Aim of these runs: find the pressure at which the density of InN (wurtzite) comes to 6.67 g/cm³ within 0.01 g/cm³. Method: PBE+D3, program: SIESTA 5.4.2. My calculations are restricted to 0, 1.5, 3 and 4.5 GPa, so the answer has to come from those runs.

First run at 0 GPa: 6.58 g/cm³.

Pressure raises the density. With the current value too low, that points me to 1.5 GPa, and the run there gives 6.67 g/cm³. That is within the tolerance, so I stop here after two runs.